### Formation energy among crystals that contain niobium

To find which of 12 crystals that contain niobium came to a formation energy of -1.2837 eV/atom, within 0.0700 eV/atom, candidates were calculated singly in Quantum ESPRESSO with PBEsol. Values of mean nearest-neighbour distance from earlier calculations were available for all candidates and are given below.

| candidate | structure | mean nearest-neighbour distance (Å) |
|---|---|---|
| Ta2Nb4AsP5 | Imm2 | 2.521 |
| Na2NbOsO6 | R-3 | 2.045 |
| NbMnSi | P-62m | 2.437 |
| Nb6CN5 | P2/m | 2.178 |
| Li2NbBiO6 | R-3 | 1.967 |
| Hf2NbMoN4 | P-6m2 | 2.195 |
| Nb4Fe4SbAs3 | P-43m | 2.457 |
| ScNbPb2O6 | P4/mmm | 2.136 |
| NbSi6Ge2C5 | R3m | 2.043 |
| NbCu3Se4 | P-43m | 2.425 |
| NbAlCuRu | Pmmm | 2.613 |
| Zr3Nb3Hg2 | R-3 | 2.705 |

In earlier results for crystals that contain niobium, those with a larger mean nearest-neighbour distance tended to have a higher formation energy. Candidates were chosen with this in mind. The first candidate was Na2NbOsO6, whose formation energy came out as -1.9642 eV/atom. A candidate with a larger mean nearest-neighbour distance was needed because the result was too low. Hf2NbMoN4, with 2.195 Å, gave -1.3274 eV/atom. This crystal matched the target of -1.2837 eV/atom, and the search was ended after two runs.